This search determines which of 11 point defects in crystals that contain germanium reaches a maximum gap near the Fermi level of 2.59 eV within 0.09 eV. The maximum gap near the Fermi level is obtained with r2SCAN in the unnamed plane-wave code, for one candidate per run.

For each candidate, the distance to the site's neighbours from earlier calculations is as follows.

```
candidate,crystal structure,defect,mean distance to neighbours (Å)
GeSnSeS3,C2/m,"Cl-doped, cell of 24 atoms",2.79
ZnGeP2,I-42d,"Cu-doped, cell of 40 atoms",2.27
Ga4GeSb2Se,I-42m,"Bi-doped, cell of 40 atoms",2.69
Si5Ge6Sn,C2,"Ga-doped, cell of 48 atoms",2.44
SiGeO4,C222_1,"N-doped, cell of 24 atoms",1.77
Cu2GeO4,I4_1/amd,"Ga-doped, cell of 28 atoms",1.86
CaTiGeO5,C2/c,"Ga-doped, cell of 32 atoms",1.83
SiGe,P3m1,"Al-doped, cell of 24 atoms",2.44
ZnGeN2,Pna2_1,"B-doped, cell of 32 atoms",1.62
Si2Ge3Sn,I-4m2,"P-doped, +1% biaxial strain in the (001) plane, cell of 30 atoms",2.49
GeTe,R3m,"Zn-doped, cell of 32 atoms",3.22
```

Earlier results for point defects in crystals that contain germanium show that those with a larger distance to the site's neighbours mostly have a smaller maximum gap near the Fermi level. This guides the choice of candidates. The first candidate is Cl-doped GeSnSeS3. Its maximum gap near the Fermi level is 0.41 eV. To raise the result, N-doped SiGeO4 is chosen, whose distance to the site's neighbours is smaller (1.77 Å). Its value is 2.60 eV. The search is complete: the crystal sought has been identified after two runs.